Here it is shown how the pressure can be found at which the volume per atom of NiSi (Pnma) equals 11.3 Å³ to within 0.1 Å³. Each run is a calculation with PBEsol in VASP 6.6.1. For this question, the settings at which runs can be carried out are 0, 2, 4 and 8 GPa, and no others.

At 0 GPa, the first run gives 11.8 Å³. A value that is too high has been obtained. As pressure lowers the volume per atom, the next run is made at 2 GPa. This run yields 11.7 Å³.

The next setting is found with a straight line through the last two runs, which meets the target at about 10.0 GPa. At 8 GPa, the nearest setting available, a value of 11.3 Å³ is obtained. The target is therefore met within the tolerance, and the search ends here after three runs.

The runs are collected in the following table in the order in which they were carried out.

\begin{tabular}{lr}
\hline
pressure (GPa) & volume per atom (Å³) \\
\hline
0 & 11.8 \\
2 & 11.7 \\
8 & 11.3 \\
\hline
\end{tabular}